Selecting one of the crystals of space group I4/mmm that contain aluminium by its Debye temperature

Which of 10 crystals of space group I4/mmm that contain aluminium reaches a Debye temperature of 408 K, within 9 K? To answer this, I computed the Debye temperature of one candidate at a time with PBE in VASP. The following table lists the mean atomic mass, already known for every candidate.

| candidate | mean atomic mass (u) |
|---|---|
| TaAl3 | 65 |
| TiAl2Co2 | 44 |
| Sc2AlN3 | 26 |
| LiAl3 | 22 |
| AlFe2W | 81 |
| HfAl3 | 65 |
| TiAl3 | 32 |
| ZrAl3 | 43 |
| VAl3 | 33 |
| TiAl2 | 34 |

The choice of candidates was guided by earlier results for crystals of space group I4/mmm that contain aluminium, in which a higher mean atomic mass was mostly accompanied by a lower Debye temperature. The search opened with LiAl3, which yielded 520 K. Since the result is above the target, the next candidate was TiAl2, with a higher mean atomic mass of 34 u. This gave 412 K. With this result inside the tolerance, I identified this crystal as the one sought.